## The biaxial strain in the (001) plane at which SnPbSeS (Pmm2) has the wanted mean nearest-neighbour distance

The question is which biaxial strain in the (001) plane gives SnPbSeS (Pmm2) a mean nearest-neighbour distance of 2.8673 Å, to within 0.0020 Å. I answered it with PET-OMat-S calculations in UPET. Runs are only available at -2.25, -1.5, -0.75 and 0 %.

I started at 0 % and got 2.8923 Å. So far the result is too high. Because stretching a crystal usually moves its atoms apart, the setting moves to −1.5 %, which gives 2.8672 Å.

This is within the tolerance, and the search is done. Interpolated, the exact value 2.8673 Å falls at about −1.494 %.